Task: among 12 crystals that contain oxygen, find one with a band gap of 0.59 eV ± 0.10 eV. Candidates are calculated one by one with PW91 in GPAW. Relaxation of the structures had been done with PBE in advance.

Candidates and their mean atomic masses, known in advance:

| candidate | structure | mean atomic mass (u) |
|---|---|---|
| CsLaTi2O6 | P4/mmm | 46.35 |
| AlGa2InO6 | Cm | 37.72 |
| SnO2 | P3_121 | 50.24 |
| HfSi2O6 | C222 | 36.74 |
| SiGe3O8 | C2/m | 31.16 |
| Ba2ZrTiO6 | P4/mmm | 50.97 |
| Cs3K3Br2O2 | Fmmm | 70.78 |
| LiTa2AgO6 | Cmmm | 57.27 |
| Ca4Al6SO12 | I-43m | 23.75 |
| LaAlO3 | cubic perovskite | 42.78 |
| InCuO2 | P4mm | 52.59 |
| TiIn3O6 | R3 | 48.83 |

For crystals that contain oxygen, a higher mean atomic mass has mostly been found together with a smaller band gap in earlier results. The next candidate was selected on this basis.

1. The search begins with CsLaTi2O6, which gives 1.62 eV.
2. Too high. Next is LiTa2AgO6, whose mean atomic mass is higher (57.27 u). Result: 1.64 eV.
3. Contrary to expectation, LiTa2AgO6 lies further from the target. So the mean atomic mass alone does not decide the outcome, and the search goes on. Since the result is too high, Cs3K3Br2O2 follows, its mean atomic mass being higher at 70.78 u. It gives 0.54 eV.

With this result the search ends, since this crystal is the one being looked for.